# Selecting among crystals of four elements by band gap

This section identifies which of 11 crystals of four elements reaches a band gap of 1.39 eV to within 0.06 eV. Each candidate is calculated in turn with LDA in FLEUR. The crystal structures had been relaxed with PBEsol before these calculations. For each candidate, the mean atomic mass is available in advance, as listed below.

| candidate | structure | mean atomic mass (u) |
|---|---|---|
| Al6Sb3As2P | P31m | 59 |
| AlBPN | P3m1 | 21 |
| SrZnAsF | P4/nmm | 62 |
| BaSn2PbS4 | C2/m | 89 |
| Y2AlGaN4 | Imma | 41 |
| ZrTiMo2N4 | P3m1 | 48 |
| ZnCdHgSe3 | P3m1 | 103 |
| TaAlNiRu | P4mm | 92 |
| AlGaCu2O4 | P-3m1 | 36 |
| Y2ScAlN4 | Cmmm | 38 |
| LaYAl2O6 | R32 | 38 |

Among crystals of four elements, a higher mean atomic mass mostly goes with a smaller band gap, according to earlier results. The search uses this trend.

Al6Sb3As2P is calculated first and gives a band gap of 0.21 eV.

To raise the result, we select AlGaCu2O4, with a lower mean atomic mass of 36 u. Its value is 1.40 eV.

This crystal meets the target, and no further candidates are examined.